**Locating a target density for K2TeBrF6 (Fm-3m) by varying the pressure**

The question is at which pressure the density of K2TeBrF6 (Fm-3m) reaches 3.26 g/cm³, to within 0.02 g/cm³. Calculations with MACE at the MACE-MPA-0 level are used to answer it. Calculations are, however, available only at 0, 1, 2, 3 and 4 GPa, so the answer must be drawn from these settings alone.

At 0 GPa, the calculation yields 2.87 g/cm³. Because pressure raises the density, a value that is too low indicates which side of the range to explore. The next run, at 1 GPa, yields 3.01 g/cm³. Drawing a straight line through the two most recent results, one expects the target at roughly 2.8 GPa. At 3 GPa, the nearest available setting, the value is 3.19 g/cm³. Taking the last two results to lie on a straight line gives an estimate of about 3.8 GPa, and the run is made at the nearest available setting, 4 GPa. It gives 3.26 g/cm³. With the target met to within the tolerance, nothing further is required.